The question is which strain along [001] under uniaxial stress brings the mean nearest-neighbour distance of Ge3SnO8 (Cmmm) to 1.890 Å, with a tolerance of 0.002 Å. It is answered with PBE calculations in VASP 6.6.1. No runs can be made at settings other than -4.5, -3, -1.5 and 0 %.

The first run, at 0 %, gives 1.928 Å.

The last result is too high. Given that stretching a crystal usually moves its atoms apart, the search moves to -3 %. This setting yields 1.903 Å.

A linear estimate based on the last two runs gives roughly -4.6 %. The next run uses -4.5 %, nearest to that, and yields 1.891 Å.

This is within the tolerance, and the search ends here.